# Search over share of Se replaced by S for a wanted mean nearest-neighbour distance of MgCd4HgSe6 (Cm)

The mean nearest-neighbour distance of MgCd4HgSe6 (Cm) is to reach 2.518 Å within 0.002 Å. The share of Se replaced by S needed is found by calculations with AM05 in SIESTA. Calculations can be run at 0, 33.3, 50, 83.3 and 100 % and at no other settings.

Starting at 33.3 %, the result is 2.569 Å. Too high, direction unknown from one run. Second run at 83.3 % gives 2.524 Å. Moving further the same way, to 100 %, gives 2.518 Å. The search is complete after three runs, as this result lies within tolerance.